**Finding the strain along [100] under uniaxial stress that gives TaNbV2N4 (Pm) a chosen uniaxial stress**

For TaNbV2N4 (Pm), the task is to find the strain along [100] under uniaxial stress at which the uniaxial stress equals −8.26 GPa to within 0.80 GPa. The runs below are PBE calculations done in VASP 6.6.1. The set of allowed settings is limited to -1.5, -0.75, +0.75 and +1.5 %.

The search begins with a run at +0.75 %, which gives 4.08 GPa. At this point the value is too high. It is known that more stretching needs more tensile stress, so the search moves to −1.5 %. The result there is −8.71 GPa. With −8.71 GPa at −1.5 %, the target is reached, and the search is complete.